The question here is which of 11 crystals of three elements has a volume per atom of 13.85 Å³, within 0.20 Å³. I calculated the volume per atom for one candidate at a time with PET-OMat-S in UPET 0.3.1.

The candidates and their known mean atomic masses are as follows.

\begin{tabular}{lr}
\hline
candidate & mean atomic mass (u) \\
\hline
Y2Ni12As7 (P-6) & 67 \\
TaWSe8 (P422) & 100 \\
Ta3NbIr8 (P3m1) & 181 \\
TaNb2Ru9 (P-3m1) & 106 \\
TaW3Mo2 (Amm2) & 154 \\
PdRuSi (P-62m) & 79 \\
Ni3PtSi4 (R3) & 60 \\
NiCu2Ag (I4/mmm) & 73 \\
CrMo3N4 (P2/m) & 49 \\
ZrPtGe2 (Pmc2\_1) & 108 \\
Mn2Pd5Pt (P4/mmm) & 105 \\
\hline
\end{tabular}

In earlier results for crystals of three elements, those with a higher mean atomic mass mostly had a larger volume per atom. I relied on this when choosing the next candidate. A first calculation for PdRuSi gave 14.16 Å³. As the result was above the target, the next candidate needed a lower mean atomic mass. Y2Ni12As7, with 67 u, gave 13.82 Å³. That places the crystal within the tolerance, and the search among the candidates ended there.